## Screening crystals of space group P3m1 that contain sulfur by degree of spin polarisation near the Fermi level

Among 10 crystals of space group P3m1 that contain sulfur, we look for one with a degree of spin polarisation near the Fermi level of 69 %, to within 3 %. Candidates are calculated one after another with LDA in CP2K. Before these calculations, the structures were relaxed with PBE+D3(BJ). The following table lists the mean atomic mass of the candidates, which is known beforehand.

| candidate | mean atomic mass (u) |
|---|---|
| VPSe2S2 | 51 |
| ScVSe2S2 | 53 |
| CoSO | 36 |
| VSn2Se3S3 | 69 |
| VAsSe2S2 | 58 |
| VSnSeS3 | 57 |
| VBiSe2S2 | 80 |
| Ti2VSe2S4 | 48 |
| VSnSe2S2 | 65 |
| VInSe2S2 | 65 |

The choice is guided by earlier results for crystals of space group P3m1 that contain sulfur: in these, a higher mean atomic mass mostly comes with a higher degree of spin polarisation near the Fermi level.

VAsSe2S2 is calculated first and gives 20 %. The last result is too low, so the next candidate has a higher mean atomic mass: VSn2Se3S3, with 69 u. It gives 69 %. The result is within the tolerance, so this is the crystal that was looked for.